# Dependence of the maximum atomic spin moment of MnS (rock salt) on biaxial strain in the (001) plane

The aim is to find the biaxial strain in the (001) plane at which the maximum atomic spin moment of MnS (rock salt) reaches 4.12 μB, within 0.01 μB. This is determined with PBE calculations in VASP. Runs are available at -2.4, -1.2, 0, +1.2 and +2.4 % and at no intermediate or further settings.

Starting at 0 %, the calculated value is 4.08 μB. This is too low. Since one run does not show which direction to go, a second run is made at +2.4 %. It gives 4.17 μB. From the last two runs, a linear estimate gives roughly +1.1 %. The next run is therefore at +1.2 %, the nearest possible setting, and gives 4.13 μB. This is within the tolerance, so the search ends after three runs.

The runs described above are listed in the following table in order of execution.

| strain (%) | max. spin moment of an atom (μB) |
|---|---|
| 0 | 4.08 |
| 2.4 | 4.17 |
| 1.2 | 4.13 |